# Crystals that contain lanthanum screened for a target mean nearest-neighbour distance

This memo describes a search among 11 crystals that contain lanthanum for a crystal whose mean nearest-neighbour distance is 2.75 Å, within 0.04 Å. Each candidate is calculated in turn with PBEsol in VASP.

Below is a table of the candidates and their known mean atomic mass.

| candidate | mean atomic mass (u) |
|---|---|
| LaCeCl6 (P-6) | 61.47 |
| La4B2N3O2 (Cm) | 59.21 |
| LaNi2As2 (I4/mmm) | 81.23 |
| LaLuTa2O8 (P2) | 66.98 |
| LaYO3 (P2_1/m) | 55.16 |
| La2InNi2 (P4/mbm) | 102.01 |
| La2AlRuO6 (R-3) | 50.19 |
| La3AgIr8 (R3m) | 171.86 |
| La3PbAs3S (P-6m2) | 110.09 |
| LaTi2BiO6 (R32) | 53.96 |
| LaSm (R-3m) | 144.63 |

For crystals that contain lanthanum, earlier results indicate that the mean nearest-neighbour distance is mostly larger where the mean atomic mass is higher. The choice of candidates follows this trend.

The search begins with LaSm. Its mean nearest-neighbour distance is 3.61 Å. This is too high, so the next candidate has a lower mean atomic mass: LaNi2As2, whose mean atomic mass is 81.23 u. It gives 2.52 Å. A linear estimate from the last two results places the target near a mean atomic mass of 94.61 u. The closest remaining candidate is La2InNi2 (102.01 u), which gives 2.78 Å. That value is close enough to 2.75 Å, so this crystal is the one sought, found after three runs.